Goal: the share of Cl replaced by Br where CuCl (wurtzite)'s lattice parameter c comes to 6.58 Å, within 0.02 Å. Calculations are done with GFN1-xTB in tblite 0.8.0. The available settings are 0, 16.7, 50, 83.3 and 100 %, and no others.

At 83.3 %, the first run gives 6.69 Å. Too high. One point cannot show the direction. We try 16.7 % and get 6.46 Å. From the last two runs, a straight line puts the target at about 51 %. The nearest setting is 50 %. There we get 6.57 Å. This is within the tolerance of the target value. We stop here after three runs.